This search looks for the pressure that brings the lattice parameter c of B6PN5 (P-62m) to 5.7155 Å, within 0.0400 Å, using GFN1-xTB in tblite. Runs are possible only at 0, 1.5, 3, 4.5 and 6 GPa.

Starting at 0 GPa: 6.5507 Å.

Pressure usually shortens the lattice parameters. With the current value too high, that points to 3 GPa, which gives 5.9724 Å.

A linear estimate from the last two runs points to about 4.3 GPa. The closest available setting, 4.5 GPa, gives 5.8204 Å.

Drawing a straight line through the last two results puts the target near 5.5 GPa. Next run at 6 GPa, the nearest available, gives 5.7012 Å.

Target reached within the tolerance after four runs, so no further runs are needed.

The runs, in the sequence they were carried out:

| pressure (GPa) | c (Å) |
|---|---|
| 0 | 6.5507 |
| 3 | 5.9724 |
| 4.5 | 5.8204 |
| 6 | 5.7012 |